# Finding the biaxial strain in the (0001) plane that gives PbTe (NiAs type) a target density

Here the goal is a density of 8.045 g/cm³ for PbTe (NiAs type), to within 0.020 g/cm³, by adjusting the biaxial strain in the (0001) plane. I did the calculations with PBE in GPAW. I can only run the calculations at -4.5, -3, -1.5 and 0 %, so the answer has to come from one of those settings.

My first run was at 0 %, which gives 7.769 g/cm³. The result so far is too low, and stretching a crystal usually lowers its density. That points to -1.5 %, and the run there gave 7.910 g/cm³. Fitting a straight line to the last two points puts the target near -2.9 %, so I ran the closest available setting, -3 %, and got 8.051 g/cm³. That meets the target within the tolerance, after three runs.